Calculations with r2SCAN in the unnamed plane-wave code were run to find the share of Ga replaced by In that brought the lattice parameter c of Ga3AsP2 (Cc) to 7.09 Å within 0.03 Å. Only the settings 0, 33.3, 66.7, 83.3 and 100 % were available for runs.

The first run, at 83.3 %, gave 7.21 Å. The result exceeded the target, and a single run did not show which way to go. A second run at 66.7 % gave 7.09 Å. The result met the target of 7.09 Å within the tolerance, so no further runs were made.